For Sc4InN5 (C2/m) I look for the thickness of a film with (100) faces at which the mean nearest-neighbour distance comes to 2.1497 Å, within 0.0070 Å, using PBEsol calculations in VASP 6.6.1. I can only run the calculation at 4.6, 9.2, 13.8 and 18.4 Å, so I will restrict the search to these settings.

My first calculation is at 4.6 Å. It gives 2.0030 Å. My first run used a setting at one end of the range, and the value came out too low. That leaves settings on one side only, so I try 9.2 Å next, which gives 2.0742 Å.

I have not gone far enough yet, although the direction is right. At 13.8 Å I get 2.1227 Å. That moved in the right direction, though not far enough. The next run is at 18.4 Å, further on, and gives 2.1457 Å. That is within the tolerance, so I stop here.